For LaLuS3 (Pnma), the aim is a band gap of 2.05 eV within 0.03 eV, reached by varying the share of La replaced by Sc. The runs use r2SCAN in VASP. Calculations are available only at the settings 0, 25, 50, 75 and 100 %.

The opening run is made at 25 % and gives 2.30 eV.

As the value exceeds the target and the direction of change is not yet known, a further run at 75 % is made. It yields 2.05 eV.

The target of 2.05 eV is thereby met within the tolerance, and the search ends after two runs.